Exercise: at which biaxial strain in the (001) plane does the strain normal to the plane of MgZnO2 (Cm) reach 0.96 %, within 0.20 %? We answer this with calculations using PET-OMAD-S+D3(BJ) in UPET 0.3.1. The allowed settings are -1.5, -0.75, +0.75 and +1.5 %. We cannot run a calculation at any other setting.

At -1.5 %, the first calculation gives 1.68 %. The value so far is too high. We know that a crystal that is stretched in a plane usually gets thinner across it. So the next setting is +0.75 %, on the side this points to. It gives -0.90 %. Draw a straight line through the last two results. It meets the target near -0.87 %. We run at -0.75 %, the closest setting. The result is 0.84 %. The target of 0.96 % is reached within the tolerance. The search ends after three runs.